Which of the crystals of space group P3m1 reaches a target density of states near the Fermi level

We search among 10 crystals of space group P3m1 for one with a density of states near the Fermi level of 0.361 states/eV per atom within 0.020 states/eV per atom, computing one candidate at a time with PBE in CP2K. Earlier calculations give the volume per atom for every candidate, as the following table shows.

```
candidate  volume per atom (Å³)
Ta2NbCN2                 11.105
Si3Ge4C                  19.697
LaTiBi2O6                15.002
HfMoCN                   11.170
Si2Ge2PbC                21.210
NiCuRu2                  12.975
InCuPd                   16.494
NbSi3C4                  11.367
AlGa3Sb3P                27.893
InNiCu                   14.957
```

Among crystals of space group P3m1, a larger volume per atom has mostly gone together with a lower density of states near the Fermi level in earlier results, and the search makes use of this.

For InNiCu, the first candidate, we obtain a density of states near the Fermi level of 0.518 states/eV per atom.

Too high. Next comes InCuPd, with a larger volume per atom of 16.494 Å³. We obtain 0.374 states/eV per atom.

This crystal is the one the search looks for, and the search ends after two runs.